### Tuning the volume per atom of AlGa2As2P (Imm2) by biaxial strain in the (001) plane

The question is which biaxial strain in the (001) plane brings the volume per atom of AlGa2As2P (Imm2) to 22.820 Å³, within 0.030 Å³. Each run uses PBE in CP2K. Runs can be made at -1, -0.5, 0, +0.5 and +1 % and at no other settings.

The first run, at -1 %, gives 22.544 Å³.

Because stretching a crystal usually gives it more volume, a value that is too low points to 0 %. That setting gives 22.805 Å³. This is within tolerance of the target, 22.820 Å³, and the search ends after two runs.